Finding the biaxial strain in the (0001) plane that gives PtRh2Ru3 (P3m1) a target density

For PtRh2Ru3 (P3m1), I need the biaxial strain in the (0001) plane that brings the density to 14.25 g/cm³, within 0.03 g/cm³. The runs use PET-OMat-S in UPET. My choice is limited to -3, -2, -1 and 0 %.

First run, at 0 %: 13.72 g/cm³. So far the result is too low. I know that stretching a crystal usually lowers its density. That points to -2 %, and there I got 14.08 g/cm³. A linear estimate gives about -2.9 %. I take -3 %, the nearest setting, and get 14.27 g/cm³. This result is within the tolerance, so no further runs are needed.